## Tuning the volume per atom of Zr2Hf2NbC3N2 (Imm2) by biaxial strain in the (100) plane

We search for the biaxial strain in the (100) plane that brings the volume per atom of Zr2Hf2NbC3N2 (Imm2) to 11.094 Å³. The tolerance is 0.040 Å³. All runs use PBEsol in VASP. We can run at -4.5, -3, -1.5 and 0 %. No other settings are possible.

First run: at 0 %, the value is 11.823 Å³.

So far the result is too high. Since stretching a crystal usually gives it more volume, the next run uses -3 %. The result is 11.330 Å³.

Drawing a straight line through the last two results gives about -4.4 %. The nearest setting we can use is -4.5 %. There the value is 11.093 Å³.

This falls within the tolerance of the target value, 11.094 Å³. The search ends after three runs.